# How to pick, from crystals that contain oxygen, a crystal with a given elastic constant C12

Here we search among 16 crystals that contain oxygen for a crystal with an elastic constant C12 of 31 GPa, give or take 5 GPa. Each candidate is calculated separately with r2SCAN in the unnamed plane-wave code. Before we start, it helps to look at what earlier calculations tell us. The following table gives the volume per atom for each candidate.

| candidate | volume per atom (Å³) |
|---|---|
| Ba8Sb4H2O (I4/mmm) | 34.42 |
| ScGaO3 (R32) | 10.67 |
| TaAlO4 (I4_1/amd) | 10.57 |
| La2O3 (P-4m2) | 18.70 |
| LaYAl2O6 (P4/mmm) | 10.42 |
| TaO (Pm-3m) | 12.42 |
| Li2NbBiO6 (R-3) | 11.17 |
| ScGaIn2O6 (R3) | 11.60 |
| GaBO3 (R-3c) | 8.57 |
| TiO2 (I4_1/amd) | 11.40 |
| Na2O (Pn-3m) | 20.69 |
| Ba2Fe2H2Se2O (I4/mmm) | 18.95 |
| CrBiO3 (R32) | 12.85 |
| Mn2ZnO6 (P-31m) | 9.63 |
| GeSnO2 (P4mm) | 15.93 |
| LuNbSiGeO8 (I-4m2) | 11.26 |

Earlier work on crystals that contain oxygen shows a trend that helps here, since a larger volume per atom tends to come with a lower elastic constant C12. Following this trend, we can pick the next candidate more sensibly. The first candidate is TiO2, and the calculation gives an elastic constant C12 of 159 GPa. The result is too high. Following our rule, we turn to Ba8Sb4H2O, which has a larger volume per atom of 34.42 Å³, and obtain 20 GPa. To bring the value up toward the target, we pick a crystal with a smaller volume per atom, namely Na2O with 20.69 Å³. It yields 34 GPa. This crystal therefore meets the target of 31 GPa within the tolerance, and the search stops after three runs.